The mean nearest-neighbour distance of PtRu9 (P-6m2) depends on the pressure. We look for the setting that gives 2.6131 Å, within 0.0007 Å. Each run uses PBEsol in the unnamed code. Our data set gives results at 0, 1.5, 3 and 4.5 GPa only.

At 0 GPa the calculation gives 2.6182 Å. Here pressure usually brings the atoms closer together. Our result is too high, so 1.5 GPa is the sensible next step. It yields 2.6149 Å. A straight line through the last two runs reaches the target at about 2.3 GPa. The nearest available setting is 3 GPa. It gives 2.6116 Å. We find no suitable setting. The target of 2.6131 Å falls between the results for the neighbouring settings 1.5 GPa and 3 GPa. Both lie outside the tolerance. Of the two, 3 GPa comes closest with 2.6116 Å. Interpolating in a straight line, we estimate the target at about 2.3 GPa.

The table below gives the runs in the sequence they were made.

\begin{tabular}{lr}
\hline
pressure (GPa) & mean nearest-neighbour distance (Å) \\
\hline
0 & 2.6182 \\
1.5 & 2.6149 \\
3 & 2.6116 \\
\hline
\end{tabular}